## Mean nearest-neighbour distance of NiRuWMo (Pmm2) as a function of strain along [010] under uniaxial stress

This search uses PET-OMat-S in UPET to find out at which strain along [010] under uniaxial stress the mean nearest-neighbour distance of NiRuWMo (Pmm2) comes to 2.6739 Å, within 0.0008 Å. Runs can be done only at -1.6, -0.8, 0, +0.8 and +1.6 %, and at no other settings.

The search opens with a run at +1.6 %. The result is 2.6756 Å. The current value is too high. It is known that stretching a crystal usually moves its atoms apart, so 0 % is the sensible next setting. It gives 2.6670 Å.

One result is on each side of the target, at 0 % and +1.6 %. The run at +0.8 % in between comes out at 2.6737 Å. This is close enough to 2.6739 Å, and the search ends.

The table below lists every run described above, in the order in which it was made.

<table>
<tr><th>strain (%)</th><th>mean nearest-neighbour distance (Å)</th></tr>
<tr><td>1.6</td><td>2.6756</td></tr>
<tr><td>0</td><td>2.6670</td></tr>
<tr><td>0.8</td><td>2.6737</td></tr>
</table>